### Tuning the mean nearest-neighbour distance of MoSe2 (single layer) by share of Mo replaced by W

The question is at which share of Mo replaced by W the mean nearest-neighbour distance of MoSe2 (single layer) reaches 2.5185 Å, within 0.0004 Å. We answer it with PBEsol calculations in GPAW 26.7.0. Keep in mind that the calculations are available at 0, 25, 50, 75 and 100 % and at no other settings.

At 100 %, the result is 2.5235 Å.

Starting from an extreme setting, the first result was too high. Settings on that side are exhausted by definition, so we move inward to 50 %. The result there is 2.5184 Å. This is acceptably close to the target of 2.5185 Å, so the search is complete.